In this search, the setting that changes is the biaxial strain in the (001) plane, and the goal is an in-plane stress of 2.30 GPa for PtIrGe2 (Pmn2_1), within 0.50 GPa. All runs use PBEsol in VASP. It helps to keep in mind that the calculations cover just -1.6, -0.8, +0.8 and +1.6 %, and nothing beyond these settings.

The search opens at −0.8 %, with a result of −2.52 GPa. With the current result too low, physics offers a clear hint: more stretching needs more tensile stress. Following that hint, the search moves to +0.8 %, which gives 2.40 GPa. This is close enough to the target of 2.30 GPa, so the search stops after two runs.